### Search for a target maximum zone-centre phonon frequency without LO shift among crystals that contain zirconium

Which of 9 crystals that contain zirconium has a maximum zone-centre phonon frequency without LO shift of 533 cm⁻¹, within 20 cm⁻¹? To answer this, the maximum zone-centre phonon frequency without LO shift is calculated for one candidate at a time with PET-MAD-S 1.6 in UPET 0.3.1.

For each candidate, the volume per atom is known from earlier calculations and is given here.

<table>
<tr><th>candidate</th><th>structure</th><th>volume per atom (Å³)</th></tr>
<tr><td>Zr2HfTa2N5</td><td>R-3m</td><td>11.44</td></tr>
<tr><td>Zr4AlN3</td><td>P6_3/mmc</td><td>14.31</td></tr>
<tr><td>Zr3HfN4</td><td>P4/mmm</td><td>12.03</td></tr>
<tr><td>Zr2Pb2P3Cl3</td><td>P-6m2</td><td>23.22</td></tr>
<tr><td>Zr5HfC3N3</td><td>Cm</td><td>12.47</td></tr>
<tr><td>ZrHfGe2S8</td><td>P422</td><td>19.28</td></tr>
<tr><td>ZrTi4N5</td><td>Immm</td><td>10.12</td></tr>
<tr><td>ZrAg5</td><td>P4/mmm</td><td>18.34</td></tr>
<tr><td>BaZrSb6</td><td>C2/m</td><td>31.90</td></tr>
</table>

Previous results show a trend within crystals that contain zirconium: a larger volume per atom mostly goes with a lower maximum zone-centre phonon frequency without LO shift. The search uses this to choose.

First in line is ZrAg5. Its calculated maximum zone-centre phonon frequency without LO shift is 176 cm⁻¹. Too low a result leads to ZrTi4N5, a candidate with a smaller volume per atom (10.12 Å³). The calculation gives 586 cm⁻¹. From a straight line through the two latest points, a volume per atom of about 11.18 Å³ is expected to meet the target. Next comes Zr2HfTa2N5, whose volume per atom of 11.44 Å³ is the closest available, with a result of 543 cm⁻¹. In total three runs were needed to find the crystal that was looked for.